The volume per atom of C (diamond) is to be brought to 5.533 Å³, within 0.020 Å³, by a suitable choice of biaxial strain in the (001) plane. The calculations use PET-MAD-S 1.6 in UPET. Only the settings -2, -1, 0, +1 and +2 % are available for runs.

Starting at 0 %, the calculation gives 5.622 Å³. Here the value is too high, and stretching a crystal usually gives it more volume. This points to -1 % as the next setting, which yields 5.521 Å³. The result lies within the tolerance, and the search stops here. An interpolation between the runs places the exact value of 5.533 Å³ at about -0.88 %.